## Looking among crystals of three elements for one with a given effective electron mass

Here 9 crystals of three elements are screened for an effective electron mass of 0.67 mₑ, with a tolerance of 0.01 mₑ, by calculating one candidate after the other with LDA in GPAW 26.7.0. These calculations start from structures that had already been relaxed with rVV10.

The table below lists the minimum direct gap for each candidate, taken from earlier calculations.

```
candidate	structure	minimum direct gap (eV)
WMo3Te8	P-6m2	0.8
ZrSn3S8	P-3m1	1.3
WMo3Se8	P-6m2	1.2
Sn3Se2S4	P-3m1	0.7
PTeS2	P1	0.7
Al2PN	P-6m2	1.0
WMo3S8	P-6m2	1.4
Sc2Ge2Te5	P-3m1	0.9
Mo2SeS3	P3m1	1.1
```

In earlier results for crystals of three elements, those with a larger minimum direct gap have mostly had a larger effective electron mass as well, and this guides the choice here. First up is PTeS2, with a result of 0.35 mₑ. Being too low, this calls for a candidate with a minimum direct gap that is larger. WMo3Se8, at 1.2 eV, gives 0.62 mₑ. A linear estimate from the last two results points to a minimum direct gap of roughly 1.3 eV. The nearest remaining crystal is ZrSn3S8 (1.3 eV), and its result is 0.51 mₑ. The result for ZrSn3S8 moved away from the target, against the rule of thumb, so the minimum direct gap is evidently not all that matters. The search continues regardless. Being too low, this calls for a candidate with a minimum direct gap that is larger. WMo3S8, at 1.4 eV, gives 0.68 mₑ. This is the crystal we were looking for, so the search stops here.